## Biaxial strain in the (010) plane and the density of Ti2SnPb3O9 (Pmm2)

At which biaxial strain in the (010) plane does the density of Ti2SnPb3O9 (Pmm2) equal 7.38 g/cm³, within 0.02 g/cm³? The question is answered by PET-OMat-S calculations in UPET. The admissible settings for a run are limited to 0, +1.2, +2.4 and +3.6 %.

The first run, at 0 %, gives 7.44 g/cm³.

At this stage the result was too high. It is known that stretching a crystal usually lowers its density. Accordingly, the search moved to +1.2 %, where the calculated value was 7.33 g/cm³.

No setting was found. The results for 0 % and +1.2 % enclose the target of 7.38 g/cm³ without either lying within the tolerance. A straight line between them meets the target at about +0.7 %. Of the two, +1.2 % gives the nearer value, 7.33 g/cm³.